### What biaxial strain in the (10-10) plane gives Ti2C (R-3m) the volume per atom we are after

You wanted to know what biaxial strain in the (10-10) plane brings the volume per atom of Ti2C (R-3m) to 12.74 Å³, give or take 0.01 Å³. I ran PBEsol calculations in GPAW to find out. The set-up only allows runs at -1.5, -1, -0.5 and 0 %, so I can't check any intermediate values.

Starting at 0 %, I obtained 12.84 Å³. Because stretching a crystal usually gives it more volume, a value that is too high tells you which side of the range to search. I therefore went to -1 % and got 12.65 Å³. Drawing a straight line through the last two results gives about -0.53 % for the target. The closest setting I could use was -0.5 %, and there the result was 12.74 Å³. That falls within the tolerance, so no further runs were needed.